This section asks which of 12 crystals that contain carbon reaches a shear modulus of 118.67 GPa, to within 5.00 GPa. Candidates are calculated one by one with PBEsol in the unnamed plane-wave code. For each candidate, the formation energy is available from earlier calculations. The table that follows gives these values.

| candidate | formation energy (eV/atom) |
|---|---|
| TaNbC2 (P-6) | -0.1127 |
| Ta2AlC (R3m) | -0.5730 |
| Ge2SnC3 (Cm) | 0.5480 |
| TiTaCN (Pmm2) | -0.7907 |
| Ta2WMoC4 (Pmm2) | -0.2402 |
| TiWC (P3m1) | -0.5244 |
| Zr3C2N (I4/mmm) | -1.3019 |
| Ta3SiC2 (P6_3/mmc) | -0.6171 |
| Si7C (Pm) | 0.1601 |
| Ta6CN2 (P312) | -0.9379 |
| Ti3Mo3C2O4 (P-3m1) | -1.0227 |
| ZrAlSiC (P4/mmm) | 0.2405 |

Earlier results for crystals that contain carbon point to a relation between formation energy and shear modulus. A higher formation energy mostly comes with a lower shear modulus. The search is guided by this relation.

1. The search starts with TiWC, which gives 125.00 GPa.
2. The result is above the target. The next candidate, Ta2WMoC4, has a higher formation energy of -0.2402 eV/atom and gives 197.60 GPa.
3. With Ta2WMoC4, the search moved away from the target despite the rule of thumb. The formation energy is only part of the picture. Since the result lies above the target, a crystal with a higher formation energy is taken next: Ge2SnC3, at 0.5480 eV/atom, which gives 121.59 GPa.

The target was 118.67 GPa, and this result lies within the tolerance. This crystal is therefore the one that was sought.